## Searching crystals of space group Immm for a target density

Question: which of 12 crystals of space group Immm reaches a density of 6.1 g/cm³, within 0.3 g/cm³? Candidates are taken one by one and calculated with r2SCAN in the unnamed code. Below, the candidates are listed with their known mean atomic masses.

```
candidate  mean atomic mass (u)
ZrTiGe2O8                    34
SrMg2O3                      31
Ta3Mo2C5                     79
Mg3Te2Se                     68
Ga2Co3Ge2                    66
Sn3PbSeS3                    92
Ti2CrN3                      32
Na3ClF2                      24
Ga3RuC4                      45
Li2PdO2                      30
Mg2VO3                       25
Ta6NbC7                      90
```

To choose among the candidates, we use what earlier results show for crystals of space group Immm: a higher mean atomic mass mostly comes with a higher density.

For Mg2VO3, the first candidate, the result is 4.3 g/cm³. Too low, so a higher mean atomic mass is wanted next. ZrTiGe2O8, with 34 u, gives 5.4 g/cm³. Through the last two results a straight line suggests a mean atomic mass near 40 u. Ga3RuC4, at 45 u, is the nearest of the remaining candidates and gives 6.3 g/cm³. Since this lies within the tolerance, the search ends with this crystal.